**Matching a wanted net spin moment per atom within crystals of space group P-6m2**

There are 13 candidates, all crystals of space group P-6m2. The goal is a net spin moment per atom of 0.50 μB, with a tolerance of 0.04 μB. Calculations use r2SCAN in the unnamed code, one crystal at a time. All crystal structures come from an earlier relaxation with PBEsol. Each candidate has a density of states near the Fermi level from earlier calculations. These are listed below.

```
candidate	DOS within 0.2 eV of the Fermi level (states/eV per atom)
Co2Ni2SiGe	0.463
CoCu2Ag	0.524
Ti2Co2SiGe	0.674
In3Co4Au	0.822
Mn2CoRhGe2	0.527
FeCo3	0.890
Mn2ZnCoGe2	0.524
Mn6GaSn	0.825
Y2MnFeO6	0.077
Y2MnCrO6	0.130
Fe3Ge2	0.535
Co2Pt2SiGe	0.321
Mn2CoRuGe2	0.559
```

Earlier results cover crystals of space group P-6m2. In these, the net spin moment per atom is mostly larger where the density of states near the Fermi level is higher. The search uses this as a guide.

Candidate one is Mn6GaSn. Result: 1.56 μB.

That is too high. The next candidate has a lower density of states near the Fermi level: Co2Pt2SiGe, at 0.321 states/eV per atom. It gives 0.50 μB.

The result matches 0.50 μB. This crystal is the answer.